Searching aluminium-doped crystals that contain nitrogen for a chosen substitution energy

This part looks for a crystal among 10 aluminium-doped crystals that contain nitrogen whose substitution energy is -1.61 eV, with a tolerance of 0.20 eV. Candidates are calculated one after the other with PET-OMAD-S, using UPET 0.3.1. From previous calculations, the change in volume per atom is known for all of the candidates. These values are collected in the table.

| candidate | crystal structure | defect | change in volume (%) |
|---|---|---|---|
| ScZr2InN4 | R3m | Al-doped, cell of 32 atoms | -2.08 |
| Ge3Sn3N8 | Pm | Al-doped, cell of 28 atoms | -2.24 |
| GaInAsN | I2_12_12_1 | Al-doped, cell of 32 atoms | -1.85 |
| Ti2GaN | P6_3/mmc | Al-doped, cell of 32 atoms | 0.22 |
| Si2GeN4 | R3m | Al-doped, cell of 28 atoms | 0.24 |
| GaIn3N4 | P3m1 | Al-doped, cell of 32 atoms | -0.48 |
| ScN | rock salt | Al-doped, cell of 32 atoms | -1.47 |
| MoN | P6_3mc | Al-doped, cell of 32 atoms | -0.37 |
| TiN | rock salt | Al-doped, cell of 32 atoms | -0.45 |
| Sc3InN4 | C2/m | Al-doped, cell of 48 atoms | -1.47 |

Among aluminium-doped crystals that contain nitrogen, a larger change in volume per atom has mostly been found together with a higher substitution energy in earlier results, so this helped decide which candidate to try next.

The first candidate is Al-doped MoN, and its substitution energy comes out as 0.13 eV. This is too high, so the next candidate has a smaller change in volume per atom: Al-doped Sc3InN4, with -1.47 %. It gives -2.54 eV. The value is too low. The next choice is therefore Al-doped GaIn3N4, which has a larger change in volume per atom of -0.48 %, and its result is -1.56 eV. This is within the tolerance of the target, so this crystal is the one that was looked for.